The aim is to establish, by PBE calculations in VASP, the biaxial strain in the (001) plane at which the mean nearest-neighbour distance of Sr2Ti2Sb2OF2 (I4/mmm) equals 2.457 Å to within 0.001 Å. For this study, calculations are possible at 0, +0.5, +1 and +1.5 % and at no other setting.

The first run, at +0.5 %, gives 2.447 Å.

The result stands too low, and stretching a crystal usually moves its atoms apart. On that basis +1.5 % is chosen next and gives 2.457 Å.

This meets the target of 2.457 Å within tolerance. The search is complete after two runs.